In this example, runs with PBEsol in VASP are made at different settings of strain along [0001] under uniaxial stress until the uniaxial stress of Al5GaN6 (P3m1) lies within 0.800 GPa of −3.722 GPa. For this question, the available settings are -2.4, -1.2, +1.2 and +2.4 % only.

We begin at −2.4 %, which yields −7.300 GPa.

Result so far: too low. Physical basis for the next step: more stretching needs more tensile stress. Next setting: −1.2 %, giving −3.778 GPa. This meets the target of −3.722 GPa within the tolerance. The search is complete.